**Searching among crystals that contain aluminium for a target shear modulus**

The search covers 15 crystals that contain aluminium, of which one with a shear modulus of 43 GPa, to within 2 GPa, is required. Each candidate is calculated individually with EAM in LAMMPS 22 Jul 2025.

Earlier calculations provide the mean nearest-neighbour distance for every candidate, as given in the following table.

| candidate | mean nearest-neighbour distance (Å) |
|---|---|
| Al7Co (C2/m) | 2.6346 |
| Al2Cu (I4/mmm) | 2.5701 |
| Al2Pb (CdI2 type) | 2.9192 |
| AlCu2Ag2 (Immm) | 2.6676 |
| ZrAlFe4 (Pmma) | 2.5673 |
| TiTaAlMo (F-43m) | 2.8335 |
| Al7Ag (R-3m) | 2.8606 |
| Al3Co (R-3m) | 2.5366 |
| Al7Ag (Fm-3m) | 2.8662 |
| AlCoAg (P3m1) | 2.6828 |
| Al2CoAg (R3m) | 2.7038 |
| AlMo2 (fluorite) | 2.6274 |
| AlNiCuPt (F-43m) | 2.5441 |
| AlNi (R-3m) | 2.5055 |
| AlCu3Ag (R3m) | 2.6554 |

For crystals that contain aluminium, earlier results suggest that a larger mean nearest-neighbour distance usually accompanies a lower shear modulus, and the candidates are chosen with this in mind. The first candidate is AlCoAg, for which the shear modulus comes out as 46 GPa. This result is too high, so a crystal with a larger mean nearest-neighbour distance is taken next: Al2CoAg, with a mean nearest-neighbour distance of 2.7038 Å. It gives 42 GPa. Al2CoAg meets the target with 42 GPa.